At which share of Se replaced by Te does the lattice parameter c of In4Se3S (Pm) reach 8.952 Å, within 0.001 Å? Calculations with PBE+D3(BJ) in the unnamed plane-wave code answer this. Calculations are available only at the following settings: 0, 33.3, 66.7 and 100 %.

We start at 33.3 % and obtain 8.690 Å.

This is too low, and one run does not show which way to go. A second run at 100 % gives 8.952 Å. This lies within the tolerance of the target, so the search ends after two runs.